Target: a volume per atom of 12.678 Å³ for Zr2HfCN2 (I4mm), within 0.020 Å³. To get there, the biaxial strain in the (001) plane is changed and each run is calculated in SIESTA with PW91. The available settings are 0, +0.8, +1.6 and +2.4 %, and no others can be run.

Starting at +0.8 %, the calculation gives 12.520 Å³.

Current value too low. As stretching a crystal usually gives it more volume, +1.6 % is the setting to try now. It gives 12.677 Å³. Close enough to 12.678 Å³. Stopped after two runs.